# Share of Ge replaced by Si and the mean nearest-neighbour distance of Ge3C (P-4m2)

Calculations with PET-OMAD-S in UPET were used to find at which share of Ge replaced by Si the mean nearest-neighbour distance of Ge3C (P-4m2) came to 2.1531 Å, within 0.0050 Å. The settings open to the runs were limited to 0, 33.3, 66.7, 83.3 and 100 %.

The search began at 66.7 %, which gave 2.0642 Å. The value fell short of the target, and one run alone gave no direction. A run at 0 % followed and gave 2.1541 Å. Since this lay within the tolerance, the search was complete. Exactly 2.1531 Å would have been reached at about 0.7 %, interpolating between the runs.